# Which of the crystals of space group I-42d comes closest to a target minimum direct gap

Which of these 9 crystals of space group I-42d has a minimum direct gap of 2.0 eV, give or take 0.1 eV? One candidate at a time, LAK calculations in VASP answer that. Before these runs, all structures were relaxed with r2SCAN.

For all candidates, the mean atomic mass is known beforehand:

| candidate | mean atomic mass (u) |
|---|---|
| ZnSiP2 | 38.9 |
| CdZnS2 | 60.5 |
| ZnGeP2 | 50.0 |
| MgSiAs2 | 50.6 |
| ZnSnP2 | 61.5 |
| SiPbAs2 | 96.3 |
| SiPbP2 | 74.3 |
| InCuSe2 | 84.1 |
| Si2GeC | 35.2 |

Going by earlier results for crystals of space group I-42d, those with a higher mean atomic mass mostly have a smaller minimum direct gap. This guides which one to try.

For SiPbAs2, the first candidate, the calculation gives 0.4 eV. To bring the value up, MgSiAs2 is next, as its mean atomic mass is lower (50.6 u). The result is 1.8 eV. Based on a straight line through the previous two results, a mean atomic mass of about 44.1 u should do it. That makes ZnSiP2 (38.9 u) the best choice left, and it gives 1.9 eV. It falls within the tolerance, so the crystal has been found.